Determination of the strain along [11-20] under uniaxial stress that yields a target volume per atom in Al2SbP (P3m1)

We determine the strain along [11-20] under uniaxial stress at which the volume per atom of Al2SbP (P3m1) reaches 24.321 Å³ to within 0.007 Å³, using CHGNet 0.3.0 calculations performed with the chgnet package. In the present work, only the settings -3, -2, -1 and 0 % were accessible to calculation.

At -1 %, the first result is 24.413 Å³.

The current value is too high. As stretching a crystal usually gives it more volume, the appropriate next setting is -3 %, for which the calculation returned 24.326 Å³. This falls within the tolerance, and the search is accordingly concluded.